### Which share of Tl replaced by Ag gives the wanted volume per atom for MgTl (CsCl type)

At which share of Tl replaced by Ag does the volume per atom of MgTl (CsCl type) equal 21.811 Å³, within 0.300 Å³? Calculations with PET-OMAD-S in UPET 0.3.1 settle it. The search is limited to 0, 25, 75 and 100 %. Runs cannot be made at any other setting.

The search starts at 0 %. The result is 23.530 Å³. The first run used the setting at one end of the range. Its value was too high. Only settings on one side remain. The next run uses 25 %. It gives 21.968 Å³. This is within the tolerance. The search ends.